## Solving for the biaxial strain in the (001) plane at which CsI (rock salt) reaches a target density

At which biaxial strain in the (001) plane does the density of CsI (rock salt) come to 4.103 g/cm³, within 0.020 g/cm³? We answer this with PBEsol calculations in Quantum ESPRESSO 7.5. The available settings are -3, -1.5, 0, +1.5 and +3 %. No others can be used.

First run: at 0 %, the value is 3.882 g/cm³. The value so far is too low. We know that stretching a crystal usually lowers its density. The next setting is therefore -3 %. It gives 4.099 g/cm³. That lies within the tolerance. The search took two runs.